We sought, among 9 crystals that contain lead, one with an effective hole mass of 0.634 mₑ, within 0.040 mₑ. The effective hole mass was calculated for one candidate at a time, using GLLB-SC in GPAW. Prior to these calculations, all structures were relaxed with r2SCAN. Values of the minimum direct gap from earlier calculations are available for all candidates and are collected in the table below.

| candidate | structure | minimum direct gap (eV) |
|---|---|---|
| PbTe | rock salt | 1.51 |
| PbBrCl | Cmmm | 4.71 |
| PbTiO3 | cubic perovskite | 3.06 |
| SnPbI2F2 | P4mm | 3.30 |
| SnPbCl2F2 | P4mm | 5.07 |
| SnPbBr2F2 | P4mm | 4.03 |
| CdPbSe2 | I4/mcm | 0.61 |
| ZrTiPb2O6 | P4mm | 3.66 |
| PbSe | rock salt | 1.01 |

Among crystals that contain lead, a larger minimum direct gap has mostly gone with a larger effective hole mass in earlier results. The search was guided by this relation. With PbTe as the first candidate, the effective hole mass is 0.144 mₑ. Being too low, the value calls for a larger minimum direct gap. For PbTiO3, with 3.06 eV, the result is 0.515 mₑ. Assuming a linear relation between the last two points, the target corresponds to a minimum direct gap of roughly 3.56 eV. Among the candidates left, ZrTiPb2O6 is closest at 3.66 eV, and it yields 0.635 mₑ. With this result within the tolerance, the crystal meets the target of 0.634 mₑ, and no further candidates were examined.